The question was which of 14 films with (10-10) faces has a minimum direct gap of 5.52 eV, to within 0.20 eV. I calculated the minimum direct gap for one candidate at a time with PBEsol in VASP.

From earlier calculations, the mean nearest-neighbour distance of each candidate is as follows:

<table>
<tr><th>candidate</th><th>crystal structure</th><th>film</th><th>mean nearest-neighbour distance (Å)</th></tr>
<tr><td>AlGaCu2O4(10-10)</td><td>P-3m1</td><td>10.1 Å</td><td>1.86</td></tr>
<tr><td>Ga2BN3(10-10)</td><td>–</td><td>8 Å, B at the surface</td><td>1.72</td></tr>
<tr><td>BeO(10-10)</td><td>wurtzite</td><td>4.7 Å</td><td>1.51</td></tr>
<tr><td>GaP(10-10)</td><td>wurtzite</td><td>6.6 Å</td><td>2.30</td></tr>
<tr><td>AlAs(10-10)</td><td>wurtzite</td><td>13.9 Å</td><td>2.43</td></tr>
<tr><td>ZnTe(10-10)</td><td>P6_3mc</td><td>3.7 Å</td><td>2.56</td></tr>
<tr><td>InP(10-10)</td><td>wurtzite</td><td>14.4 Å</td><td>2.51</td></tr>
<tr><td>Al5GaN6(10-10)</td><td>P31m</td><td>14.1 Å</td><td>1.86</td></tr>
<tr><td>LiBr(10-10)</td><td>wurtzite</td><td>7.2 Å</td><td>2.43</td></tr>
<tr><td>InN(10-10)</td><td>wurtzite</td><td>12.2 Å</td><td>2.11</td></tr>
<tr><td>CdHgS2(10-10)</td><td>P6_3mc</td><td>7.2 Å</td><td>2.44</td></tr>
<tr><td>HgSe(10-10)</td><td>wurtzite</td><td>7.5 Å</td><td>2.59</td></tr>
<tr><td>SnO2(10-10)</td><td>P3_121</td><td>10.6 Å</td><td>1.98</td></tr>
<tr><td>CdSe(10-10)</td><td>wurtzite</td><td>14.9 Å</td><td>2.60</td></tr>
</table>

Within films with (10-10) faces, earlier results point to a smaller minimum direct gap for those with a larger mean nearest-neighbour distance in most cases, so I used that as a guide. SnO2(10-10) was calculated first and gave a minimum direct gap of 1.26 eV. That is too low, so the next candidate had a smaller mean nearest-neighbour distance: BeO(10-10), at 1.51 Å. It gave 5.47 eV. So this is the crystal in question, and the search ended after two runs.